Among 12 crystals that contain cadmium, find one with an effective electron mass of 0.16 mₑ to within 0.01 mₑ. Each candidate needs its own PBEsol calculation in the unnamed plane-wave code.

From earlier calculations we have the band gap of all candidates. The table lists them.

| candidate | structure | band gap (eV) |
|---|---|---|
| Mg2ZnCd2Te5 | R3m | 1.042 |
| Zn5CdTe5Se | P3m1 | 0.419 |
| Mg6CdO7 | R-3m | 2.557 |
| ScInCdO4 | R3m | 1.250 |
| Zn2CdSn3Se3S3 | P31m | 0.456 |
| ZnCdHgS3 | Imm2 | 0.600 |
| Be4CdTe5 | I-4m2 | 1.639 |
| Mg2Zn2CdTe5 | I-4m2 | 1.337 |
| Cd4TeSe2S | Pm | 0.353 |
| MgCdHg3S5 | Imm2 | 0.342 |
| YInCdO4 | R3m | 1.007 |
| Mg4Cd4Te3SeS4 | Imm2 | 0.939 |

In crystals that contain cadmium, band gap and effective electron mass mostly move together. Those with a larger band gap tend to have a larger effective electron mass. We choose with this in mind.

Zn5CdTe5Se comes first. Its effective electron mass is 0.09 mₑ. This is below the target. Next comes ZnCdHgS3, whose band gap is larger: 0.600 eV. It gives 0.08 mₑ. So ZnCdHgS3 moved us away from the target. The rule of thumb fails here, and the band gap is not the whole story. The search goes on. A larger band gap should bring the value up. So we try Mg4Cd4Te3SeS4, at 0.939 eV. The result is 0.16 mₑ. That is the crystal we wanted. It took three runs.